Which of 10 crystals of space group R-3m that contain sulfur has a minimum direct gap of 1.52 eV, within 0.05 eV? To answer this, the minimum direct gap is calculated for one candidate at a time with PBE in VASP. Known from earlier calculations, the formation energy of the candidates is as follows.

| candidate | formation energy (eV/atom) |
|---|---|
| NaBiS2 | -0.75 |
| Mg2SeS | -1.32 |
| HfSn3S8 | -0.62 |
| Pb8TeSeS6 | -0.52 |
| MgCdS2 | -0.95 |
| Pb7Se5S2 | -0.56 |
| PtPb3S8 | -0.08 |
| HgPb3S4 | -0.38 |
| ZnBeS2 | -0.46 |
| CdPb3S4 | -0.52 |

Earlier results for crystals of space group R-3m that contain sulfur show that those with a higher formation energy mostly have a smaller minimum direct gap, and this guides the choice.

Calculation begins with PtPb3S8, which gives 0.28 eV. Since the result falls short of the target, the next candidate is HfSn3S8, with a lower formation energy of -0.62 eV/atom. Its result is 0.80 eV. This is too low, so a crystal with a lower formation energy comes next: MgCdS2, whose formation energy is -0.95 eV/atom. It gives 1.55 eV. That crystal meets the target of 1.52 eV, and the search stops here.